For Ga4As3P (P-43m), we ask which share of As replaced by Sb gives a density of 5.02 g/cm³, with a tolerance of 0.01 g/cm³, and answer it with PBE runs in VASP. Runs can be performed at 0, 33.3, 66.7 and 100 %, but not at any intermediate setting.

A first run at 100 % gives 5.09 g/cm³.

The first run used an end setting of the range and gave a value that is too high, so only settings on one side remain. We therefore continue with 33.3 %, which gives 4.93 g/cm³.

Drawing a straight line through the latest two points puts the target near 71 %. At 66.7 %, the closest setting, the result is 5.02 g/cm³.

The result falls within the tolerance, and no further runs are needed.

The table below lists all runs described above, in the order in which they were made.

```
share replaced (%)  density (g/cm³)
100                            5.09
33.3                           4.93
66.7                           5.02
```